**Finding the share of In replaced by Al that gives InP (zinc blende) a chosen mean nearest-neighbour distance**

This section describes a search for the share of In replaced by Al that brings the mean nearest-neighbour distance of InP (zinc blende) to 2.5447 Å, within a tolerance of 0.0090 Å. All runs used PBEsol in VASP 6.6.1. Only the settings 0, 25, 50, 75 and 100 % are accessible in these calculations.

The first run, at 100 %, gives 2.3691 Å. Because the first run was made at an extreme setting and its value came out too low, the search can move in one direction only. With 75 %, the result is 2.3951 Å. The last step helped but was not large enough. A run further on, at 50 %, gives 2.4204 Å. The last step went in the right direction but not far enough, so the next run goes further, to 25 %. It gives 2.4449 Å. This moved toward the target but fell short of it. Going further, to 0 %, gives 2.5458 Å. This is within the tolerance of the target, and the search ends here.